For CoNi7Si4Ge4 (Pm), the biaxial strain in the (010) plane giving a density of 7.285 g/cm³ within 0.004 g/cm³ is searched for, using PBEsol as implemented in VASP. The settings considered here are restricted to -2, -1, 0, +1 and +2 %.

A first calculation at 0 % gives 7.294 g/cm³.

It is known that stretching a crystal usually lowers its density. With the current value too high, the calculation was therefore repeated at +2 %, which yielded 7.261 g/cm³.

A straight line through the last two runs reaches the target at about +0.5 %. The nearest available setting, +1 %, gives 7.274 g/cm³.

The results for 0 % and +1 % lie on either side of 7.285 g/cm³, and no other settings are available between them. Since both miss the tolerance, the search is concluded without success. The closer result, 7.294 g/cm³, belongs to 0 %, and a linear estimate places the target near +0.4 %.